We screen 9 crystals that contain oxygen for a volume per atom of 11.18 Å³, within 0.30 Å³, calculating one candidate after another with optB86b-vdW in VASP 6.6.1.

Each candidate's mean atomic mass is already available, as listed below.

```json
[
  {"candidate": "ZnO", "structure": "rock salt", "mean atomic mass (u)": 40.7},
  {"candidate": "SiO2", "structure": "rutile", "mean atomic mass (u)": 20.0},
  {"candidate": "Y3InO", "structure": "Pm-3m", "mean atomic mass (u)": 79.5},
  {"candidate": "TcO2", "structure": "P2_1/c", "mean atomic mass (u)": 43.0},
  {"candidate": "MgZnO2", "structure": "P3m1", "mean atomic mass (u)": 30.4},
  {"candidate": "TiO2", "structure": "rutile", "mean atomic mass (u)": 26.6},
  {"candidate": "Ba3MgNb2O9", "structure": "P-3m1", "mean atomic mass (u)": 51.1},
  {"candidate": "GeO2", "structure": "P6_222", "mean atomic mass (u)": 34.9},
  {"candidate": "TiGeO3", "structure": "cubic perovskite", "mean atomic mass (u)": 33.7}
]
```

Among crystals that contain oxygen, a higher mean atomic mass has mostly gone with a larger volume per atom in earlier results. The search uses this as a guide. The search begins with ZnO, at 9.95 Å³. To raise the result, TcO2 is chosen for its higher mean atomic mass of 43.0 u. It gives 10.61 Å³. The value is below the target. A candidate with a higher mean atomic mass, Ba3MgNb2O9 at 51.1 u, gives 13.66 Å³. No untried candidate has a mean atomic mass between 43.0 u and 51.1 u, the interval that the results and the search rule give for a target of 11.18 Å³. The search therefore stops here. The nearest value was 10.61 Å³, for TcO2.